The biaxial strain in the (0001) plane required for a set net spin moment per atom in Li3Fe3PdO8 (R-3m)

The task is to determine the biaxial strain in the (0001) plane that brings the net spin moment per atom of Li3Fe3PdO8 (R-3m) to 0.834 μB, allowing a deviation of 0.004 μB. Each run is an LDA calculation in SIESTA 5.4.2. Before the calculations, each structure was relaxed using r2SCAN. Consider only -1.6, -0.8, 0, +0.8 and +1.6 %, since runs at any other setting are not possible here.

A first calculation at 0 % gives 0.888 μB. Too high. To learn which way to move, a second run follows at -1.6 %, giving 0.836 μB. This lies within the tolerance, and the search ends.